## Screening crystals of space group Fmmm by volume per atom

The task is to find, among 8 crystals of space group Fmmm, a crystal whose volume per atom is 12.64 Å³ within 0.70 Å³. The calculations use PBE in VASP 6.6.1. They are done one candidate at a time. The table gives the known mean atomic mass of each candidate:

| candidate | mean atomic mass (u) |
|---|---|
| Cs2NiPd2Se4 | 95 |
| Cr2CdBi | 106 |
| VW4 | 157 |
| Ti2W3 | 129 |
| CsAuIBr2 | 123 |
| Zr2Hf2Ni7Ge6 | 82 |
| Dy2Mn4Ni13Si9 | 56 |
| Ca2FeRh4C4 | 54 |

Earlier results for crystals of space group Fmmm show a trend. Those with a higher mean atomic mass mostly have a larger volume per atom. We use this to guide the choice.

The first candidate is CsAuIBr2. Its volume per atom comes out as 39.79 Å³.

The result is too high. Ca2FeRh4C4 has a lower mean atomic mass, namely 54 u. It comes out at 12.72 Å³.

This is the crystal we were looking for. Its result matches the target, 12.64 Å³.